This section searches for the share of P replaced by As that brings the Debye temperature of GaP (zinc blende) to 400.8 K, within 4.0 K. All runs use PET-OMAD-S in UPET 0.3.1. The calculations are possible at 0, 25, 50, 75 and 100 % and at no other setting.

The first run, at 50 %, gives 349.2 K. The result falls short of the target. To find the direction, we need a second run, and at 75 % it gives 327.3 K. The last change takes us the wrong way. We therefore switch to 25 %, on the other side, and obtain 368.2 K. We are moving the right way but have not yet reached the target, so we continue to 0 % and obtain 399.9 K. This lies within the tolerance of the target, so the search ends after four runs.